The question was at which pressure the volume per atom of Rh (fcc) reached 13.817 Å³, within 0.020 Å³. We answered it with optB88-vdW calculations in VASP 6.6.1. The available settings were 0, 2, 4, 6 and 8 GPa. No others could be used.

At 0 GPa, the first run gave 14.035 Å³. Pressure lowers the volume per atom. The value so far was too high, so this fixed the side to search. We ran 2 GPa and obtained 13.929 Å³. We drew a straight line through the last two results. It hit the target near 4.1 GPa. We ran the closest setting, 4 GPa, and got 13.828 Å³. The result was close enough to the target of 13.817 Å³. The search ended after three runs.

Here is the full record of runs, from first to last.

| pressure (GPa) | volume per atom (Å³) |
|---|---|
| 0 | 14.035 |
| 2 | 13.929 |
| 4 | 13.828 |